Search over pressure for a target lattice parameter a in LaLuMgO4 (I4mm)

The target is a lattice parameter a of 3.79 Å for LaLuMgO4 (I4mm), with a tolerance of 0.01 Å. We vary the pressure and compute each setting with MACE-MPA-0 in MACE. The setup permits runs at 0, 3, 6, 9 and 12 GPa. No intermediate or further settings enter the calculation.

The first run, at 9 GPa, gives 3.76 Å. So far the value is too low. We know that pressure usually shortens the lattice parameters. The next run therefore uses 3 GPa and returns 3.82 Å. The last two runs define a line that meets the target at roughly 6.0 GPa. We take the nearest setting, 6 GPa, and get 3.79 Å. The result meets the target of 3.79 Å within the tolerance, so the search stops here.